Matching a required density of states near the Fermi level within a set of films that contain tantalum

Calculations with optB88-vdW in CP2K were run on one candidate at a time to find which of 9 films that contain tantalum had a density of states near the Fermi level of 0.491 states/eV per atom, within 0.010 states/eV per atom.

Earlier calculations had already given mean nearest-neighbour distance for every candidate. These values are listed below.

```
candidate                                film  mean nearest-neighbour distance (Å)
Ta4Nb2V3C9(001)       14 Å, Nb at the surface                               2.1322
Hf2Ta4V3C9(001)       14 Å, Hf at the surface                               2.1352
Ta3Nb2C5(110)          8 Å, Nb at the surface                               2.0492
Ta4V3Mo2C9(001)       14 Å, Mo at the surface                               2.1214
Zr2Ta3C5(110)          8 Å, Zr at the surface                               2.0638
TaC(110)               8 Å, Ta at the surface                               2.0385
Ta2VC3(001)           14 Å, Ta at the surface                               2.1361
Ta2Ni5Pd5Si5Ge3(100)   8 Å, Ta at the surface                               2.3857
Ti2Ta3C5(110)          8 Å, Ti at the surface                               2.0172
```

Earlier results for films that contain tantalum showed that those with a larger mean nearest-neighbour distance mostly had a higher density of states near the Fermi level. This guided the choice of candidates.

The search began with Ti2Ta3C5(110), whose density of states near the Fermi level came out as 0.373 states/eV per atom. The value was too low. The search moved to a larger mean nearest-neighbour distance with Ta4Nb2V3C9(001) (2.1322 Å), which gave 0.589 states/eV per atom. A straight line through the last two results put the target at a mean nearest-neighbour distance of about 2.0800 Å. Of the remaining candidates, Zr2Ta3C5(110) came nearest, with 2.0638 Å, and it gave 0.268 states/eV per atom. A straight line through the last two results gave about 2.1113 Å for the mean nearest-neighbour distance at the target. The candidate left closest to this was Ta4V3Mo2C9(001), at 2.1214 Å, and it gave 0.492 states/eV per atom. This crystal met the tolerance, and the search ended with it. In total, four runs were made.